For AlGa3In2P6 (Cm), the share of P replaced by As that brings the band gap to 0.39 eV within 0.05 eV was sought through calculations with PBEsol in VASP 6.6.1. Results can be obtained at 0, 16.7, 50, 83.3 and 100 %, and at no other settings.

At 100 %, the first calculation yielded 0.21 eV. Since the first run, at the outermost setting, gave too low a value, only one direction was left open. Accordingly, 83.3 % was examined next, and 0.36 eV was obtained. This result is within the tolerance, so the search was concluded.